For BaO2 (I4/mmm), we vary the thickness of a film with (001) faces until the band gap matches 4.11 eV to within 0.01 eV, calculated with HSE06@PBE in GPAW. These calculations start from structures relaxed with r2SCAN. No setting other than 6.8, 10.1, 13.5 and 16.9 Å can be sampled.

A first calculation at 16.9 Å returns 4.02 eV.

The opening run at the edge of the range produced a value that is too low. With one side excluded, the search continues at 10.1 Å, which yields 4.11 eV.

This value falls inside the tolerance, which concludes the search.